Searching crystals that contain zirconium for a given formation energy

Target: a formation energy of −2.1055 eV/atom, within 0.1000 eV/atom. Candidates: 9 crystals that contain zirconium. Method: PBEsol in VASP 6.6.1, one calculation at a time. From earlier calculations, the volume per atom is known for every candidate. It is listed below.

\begin{tabular}{lrr}
\hline
candidate & structure & volume per atom (Å³) \\
\hline
BaZrB2O6 & R-3 & 13.06 \\
NaLaZr2O6 & Amm2 & 13.89 \\
Zr3C2 & P6\_3/mmc & 15.47 \\
Zr3HfNi4Sn4 & P-43m & 18.56 \\
ZrRuTe & half-Heusler & 20.31 \\
ZrHgSeO2 & P4/mmm & 18.44 \\
ZrHf3O8 & P-1 & 11.37 \\
Zr2SnO3 & P-6m2 & 13.95 \\
Zr2TaNbSi4 & Pmmm & 16.45 \\
\hline
\end{tabular}

Earlier data on crystals that contain zirconium help here. Those with a larger volume per atom tend to have a higher formation energy. So the volume per atom points to the next candidate. For ZrHf3O8, the first candidate, the calculation gives −3.6582 eV/atom. The last result is too low. So a crystal with a larger volume per atom is next: Zr3C2, with 15.47 Å³. It gives −0.7757 eV/atom. Linear estimate from the last two results: a volume per atom of about 13.58 Å³. The nearest remaining candidate is NaLaZr2O6 (13.89 Å³). Result: −3.2577 eV/atom. By a linear estimate the target lies at a volume per atom near 14.62 Å³. Among those left, Zr2SnO3 is closest (13.95 Å³). Its result: −2.2262 eV/atom. After four runs, no crystal was found. The wanted crystal should have a volume per atom from 13.95 Å³ to 15.47 Å³. This follows from the results and from the rule that guided the search. None of the remaining candidates falls in that window. The nearest value came from Zr2SnO3: −2.2262 eV/atom.